Among 11 elemental crystals, one with an electron mean free path at 300 K of 8.90 nm, within 2.00 nm, is to be found. Candidates are calculated one by one with r2SCAN in the unnamed code. The table below lists the Fermi velocity for each candidate, taken from earlier calculations.

| candidate | mean Fermi velocity (×10⁵ m/s) |
|---|---|
| Cu (R-3m) | 10.558 |
| Hf (fcc) | 4.634 |
| Sc (hcp) | 2.365 |
| Ag (P6_3/mmc) | 14.403 |
| Mo (bcc) | 8.430 |
| Na (fcc) | 11.077 |
| Li (hcp) | 8.424 |
| Re (fcc) | 7.705 |
| Os (hcp) | 8.213 |
| Rh (fcc) | 6.428 |
| In (Cmce) | 7.282 |

We can be guided by a trend seen before in elemental crystals: those with a higher Fermi velocity mostly have a longer electron mean free path at 300 K.

A calculation for Sc comes first and yields 1.86 nm. Since the value is too low, we look for a higher Fermi velocity. Hf, at 4.634 ×10⁵ m/s, gives 2.59 nm. This is too low, so we turn to a crystal with a higher Fermi velocity: Rh, with 6.428 ×10⁵ m/s. It gives 7.80 nm. Since this crystal meets the target, the search is finished after three runs.